### Identification of a crystal with a given ionisation energy among films with (100) faces that contain phosphorus

For 12 films with (100) faces that contain phosphorus, the ionisation energy is not yet known. The crystal that reaches 5.175 eV, within 0.040 eV, is located by calculating the candidates successively with PBEsol in VASP 6.6.1.

For each of the candidates, the mean nearest-neighbour distance is already known from previous calculations and is shown below.

\begin{tabular}{lrrr}
\hline
candidate & crystal structure & film & mean nearest-neighbour distance (Å) \\
\hline
B3P2N(100) & Imm2 & 6.0 Å & 1.638 \\
Ga2InP3(100) & Imm2 & 7.9 Å & 2.366 \\
Ga3AsP2(100) & I-4m2 & 5.8 Å & 2.363 \\
Ca4SbPO(100) & I4mm & 4.5 Å & 2.500 \\
In3As2P(100) & I-4m2 & 8.5 Å & 2.576 \\
Al2Ga2P3Cl3(100) & C2 & 10.2 Å & 2.345 \\
Ga2In3P5(100) & C2 & 9.0 Å & 2.423 \\
Ga5P4N(100) & Imm2 & 5.6 Å & 2.169 \\
Si2Ge2PN3O2(100) & – & 10 Å, P at the surface & 1.736 \\
Al2Ga2AsP2Cl3(100) & – & 10 Å, As at the surface & 2.359 \\
Al5AsP4(100) & I-4 & 8.7 Å & 2.355 \\
ScAlAsP(100) & Pmn2\_1 & 6.1 Å & 2.411 \\
\hline
\end{tabular}

The selection is guided by a trend found earlier for films with (100) faces that contain phosphorus: those with a larger mean nearest-neighbour distance tend to have a lower ionisation energy.

The first calculation concerns Ga5P4N(100), and the result is 5.339 eV. This is too high, so a crystal with a larger mean nearest-neighbour distance is taken next: Al2Ga2P3Cl3(100), whose mean nearest-neighbour distance is 2.345 Å. It gives 5.513 eV. The result for Al2Ga2P3Cl3(100) moved away from the target, contrary to the rule of thumb. The mean nearest-neighbour distance is therefore not the only factor, and the search continues. A larger mean nearest-neighbour distance is called for, as the last value was too high. For Ca4SbPO(100), with a mean nearest-neighbour distance of 2.500 Å, the calculation gives 2.599 eV. According to a linear estimate, a mean nearest-neighbour distance of approximately 2.363 Å should meet the target. The nearest of the remaining crystals is Ga3AsP2(100), whose mean nearest-neighbour distance is 2.363 Å, and the calculation gives 5.194 eV. This crystal therefore meets the requirement, and the search ends.